**A crystal with a chosen band gap among crystals of two elements**

The task in this entry is to find, among 13 crystals of two elements, one whose band gap is 5.34 eV within 0.20 eV. Each candidate is calculated separately with PBE+D4 in VASP. The structures used here had been relaxed beforehand with PBE+D3(BJ), not with the method of the calculations themselves.

The table below gives the known mean atomic mass of all candidates.

| candidate | mean atomic mass (u) |
|---|---|
| LaTe3 (Cmcm) | 130 |
| BiBr3 (C2/m) | 112 |
| GaSe (rock salt) | 74 |
| H2O (I4_1/amd) | 6 |
| AgF2 (P2_1/c) | 49 |
| CdBr2 (P6_3mc) | 91 |
| P2Se3 (P2_1/c) | 60 |
| GaSe (P-6m2) | 74 |
| H2O (P4_2nm) | 6 |
| H2O (Cmc2_1) | 6 |
| Sb2Se3 (Pnma) | 96 |
| AlBr3 (C2/m) | 67 |
| Bi3Se4 (R-3m) | 135 |

I choose candidates with the help of earlier results for crystals of two elements: in these, the mean atomic mass and the band gap mostly move in opposite directions, so a higher mean atomic mass points to a smaller band gap.

The first candidate is Sb2Se3, and its band gap comes out as 0.78 eV. Too low. I therefore pick H2O (I4_1/amd), whose mean atomic mass is lower at 6 u, and obtain 5.25 eV. So this is the crystal the search was meant to find.